A crystal with an electron affinity of 3.5 eV within 0.1 eV is sought among 8 films that contain tellurium. The calculations, performed one candidate at a time, employ WC in SIESTA. Prior to these calculations, all structures had been relaxed using r2SCAN. The band gap of each candidate, known from earlier calculations, is listed below.

| candidate | crystal structure | film | band gap (eV) |
|---|---|---|---|
| GeSn4Te4Se(11-20) | R3m | 4.3 Å | 0.95 |
| Sc2Ge2Te4Se(010) | Cm | 11.5 Å | 1.09 |
| Sn2Te5(010) | C2/m | 4.3 Å | 1.05 |
| MgHgTe2(11-20) | R3m | 4.6 Å | 2.23 |
| SnPb2Te2Se(11-20) | P-3m1 | 8.9 Å | 0.77 |
| MgZn4Te5(11-20) | R3m | 6.5 Å | 1.85 |
| Cd6TeS5(100) | C2 | 6.3 Å | 1.66 |
| Ge2Sb2Te5(010) | Cm | 12.0 Å | 0.54 |

Earlier results for films that contain tellurium show that those with a larger band gap mostly have a smaller electron affinity. This tendency guides the choice of candidates.

The search starts with Sc2Ge2Te4Se(010), which gives 3.8 eV. This result is too high, so a crystal with a larger band gap is chosen next: MgZn4Te5(11-20), with a band gap of 1.85 eV. It gives 3.5 eV. Accordingly, this is the crystal in question, and the search ends here.